Target: a mean nearest-neighbour distance of 2.4268 Å for Al6Se5S (single layer), within 0.0010 Å. Setting varied: biaxial strain in its plane. Method: PBEsol in GPAW. The data set covers 0, +0.5, +1 and +2 % and no other settings.

First run: at 0 %, 2.4060 Å. The current value is too low. The next setting is +1 %, because stretching a crystal usually moves its atoms apart. The result is 2.4162 Å. The last two runs give a linear estimate of about +2.04 %. The next run is at +2 %, the nearest available setting. It gives 2.4267 Å. That is within the tolerance. In total the search took three runs.